## Finding the biaxial strain in the (001) plane at which WSnO5 (Pmc2_1) reaches a target band gap

Calculations with PBEsol in SIESTA 5.4.2 were used to determine the biaxial strain in the (001) plane at which WSnO5 (Pmc2_1) attains a band gap of 0.465 eV, within 0.030 eV. Within this study, runs can be made at -1.5, -0.75, 0 and +1.5 % and at no other setting.

A first calculation at 0 % results in 0.304 eV. This is too low. Since one run does not show which direction to take, a second run was made at -1.5 %, giving 0.680 eV. Linear estimation from the last two results places the target near -0.64 %, so we ran -0.75 %, which yields 0.482 eV. This lies within the tolerance, and the search for 0.465 eV ended after three runs.